In this example we ask which of 11 films that contain phosphorus has a band gap of 1.28 eV, within 0.07 eV. The band gap is calculated for one candidate at a time, using PBE+D3(BJ) in CP2K.

For each candidate, the mean nearest-neighbour distance is known from earlier calculations and is shown below.

```
candidate           crystal structure                     film  mean nearest-neighbour distance (Å)
GaIn2Sb2P(010)                   Imm2                    6.7 Å                               2.6344
Sr2Bi3P3(111)                       –   12 Å, P at the surface                               2.9390
Ga5As2P3(110)                       –  10 Å, As at the surface                               2.3556
Al2GaAs2P(010)                   Imm2                   12.0 Å                               2.3878
SrCd2SbP(11-20)                     –    9 Å, P at the surface                               2.7862
Al2GaB3P3N3(10-10)               P31m                   14.3 Å                               1.7366
Al4As3P(10-10)                      –   14 Å, P at the surface                               2.3975
CaCd2P2(11-20)                  P-3m1                    4.3 Å                               2.6624
InP(110)                  zinc blende                    8.4 Å                               2.5467
Ga5Sb2P3(110)                       –  10 Å, Sb at the surface                               2.3821
Al2AsP(11-20)                     R3m                    3.9 Å                               2.3349
```

Earlier results for films that contain phosphorus show that those with a larger mean nearest-neighbour distance mostly have a smaller band gap. We use this trend to guide our choice.

1. A first calculation is made for Al4As3P(10-10). The result is 1.64 eV.
2. This is too high, so we next choose a crystal with a larger mean nearest-neighbour distance: GaIn2Sb2P(010), whose mean nearest-neighbour distance is 2.6344 Å. It gives 0.00 eV.
3. The result falls short of the target. Following the rule of thumb, we move to a smaller mean nearest-neighbour distance and calculate InP(110), whose mean nearest-neighbour distance is 2.5467 Å. The result is 1.26 eV.

This is the crystal we were looking for, and the search ends here after three runs.